Goal: the pressure at which Mg3Sb2 (P-3m1) has a mean nearest-neighbour distance of 2.858 Å, within 0.002 Å. Calculations with PBEsol in VASP. Only 0, 1, 2 and 3 GPa are available as settings.

First run at 0 GPa: 2.876 Å.

Value too high. Because pressure usually brings the atoms closer together, the search moves to 2 GPa. Result: 2.842 Å.

A straight line through the last two runs reaches the target near 1.1 GPa. The nearest available setting is 1 GPa, which gives 2.858 Å.

The target of 2.858 Å is met within tolerance, so the search stops here.